**Finding the biaxial strain in the (0001) plane that gives Sc2Ta2Al3 (P6/mmm) the strain normal to the plane I want**

To find the biaxial strain in the (0001) plane at which Sc2Ta2Al3 (P6/mmm) has a strain normal to the plane of 0.20 % (within 0.04 %), I ran a series of PBEsol calculations with GPAW 26.7.0. The choice is restricted to -1, -0.5, +0.5 and +1 %, since those are the only settings at which runs can be made.

Starting at -1 %, the calculation yields 0.45 %. Because a crystal that is stretched in a plane usually gets thinner across it, a result that is too high points toward +0.5 %. Running that setting gives -0.21 %. From a straight line through the last two runs, the target should be met at around -0.43 %. The closest setting is -0.5 %, and it gives 0.22 %. With 0.22 % at -0.5 %, the target of 0.20 % is reached within tolerance, which took three runs.